## Among crystals of space group Cm: which crystal has the Debye temperature we need

The task: among 12 crystals of space group Cm, find one whose Debye temperature is 316 K, within 20 K. We run MACE-MPA-0 in MACE for one crystal at a time. The table below lists the mean nearest-neighbour distance for every candidate, taken from earlier calculations.

```
candidate      mean nearest-neighbour distance (Å)
Ge7Sn                                        2.498
In2GeSnO7                                    1.907
B4PN3                                        1.634
Al5GaAs5P                                    2.445
LuY3Si6N8O6                                  1.801
Si3Ge2SnC2                                   2.085
Al2InBAs4                                    2.333
CuSn5O6                                      2.126
AlGa3P2N2                                    2.080
ScAlGa6In4N12                                1.988
Al3InSe6                                     2.460
AlGaPN                                       2.071
```

Earlier results give us a rule of thumb for crystals of space group Cm. When the mean nearest-neighbour distance is larger, the Debye temperature is mostly lower. This guides which candidate we try. We start with Al5GaAs5P. The result is 369 K. That is too high. So next we pick a crystal with a larger mean nearest-neighbour distance: Ge7Sn, at 2.498 Å. It gives 302 K. So the search ends here, after two runs. This is the crystal we wanted.